# Finding the pressure at which AlInCdO4 (R3m) reaches a target density

Goal: find the pressure that gives AlInCdO4 (R3m) a density of 6.13 g/cm³, to within 0.01 g/cm³. Method: MACE-MPA-0+D3(BJ) in MACE 0.3.16. Runs are possible only at 0, 1.5, 3, 4.5 and 6 GPa.

The search begins at 0 GPa, where the value is 6.07 g/cm³. So far the value is too low. Physics helps here: pressure raises the density. The next run therefore uses 1.5 GPa and gives 6.13 g/cm³. That is close enough to 6.13 g/cm³. We stop here.